The question is which of 9 crystals of space group P-6m2 that contain carbon has a formation energy of 1.54 eV/atom, within 0.02 eV/atom. The formation energy is calculated with r2SCAN+rVV10 in VASP, one candidate at a time. For each candidate, the volume per atom had already been calculated. These values are as follows.

\begin{tabular}{lr}
\hline
candidate & volume per atom (Å³) \\
\hline
GePbC2 & 17.684 \\
SiPb2C & 27.652 \\
Si2GeC & 20.839 \\
SiSnC2 & 17.032 \\
SiGe2C & 20.541 \\
GeSnC2 & 17.130 \\
GeSiC2 & 15.155 \\
SiSn2C & 25.135 \\
GeSn2C & 20.712 \\
\hline
\end{tabular}

The choice was guided by earlier results for crystals of space group P-6m2 that contain carbon, in which a larger volume per atom usually accompanied a higher formation energy.

1. The initial candidate, SiSnC2, has a calculated formation energy of 1.04 eV/atom.
2. The result lies below the target, and the search moves to a larger volume per atom. For Si2GeC (20.839 Å³) the calculation yields 1.26 eV/atom.
3. From the last two results, a linear estimate points to a volume per atom of about 25.684 Å³. Among the crystals not yet calculated, SiSn2C lies nearest, at 25.135 Å³, and gives 1.40 eV/atom.
4. The value being too low, the search turns to SiPb2C, which has a larger volume per atom (27.652 Å³). Its calculated value is 1.69 eV/atom.

The search ended without a match. Taken together, the results and the rule that guided the search place the sought crystal at a volume per atom between 25.135 Å³ and 27.652 Å³, yet none of the remaining candidates falls within that interval. The closest value obtained was that of SiSn2C, at 1.40 eV/atom.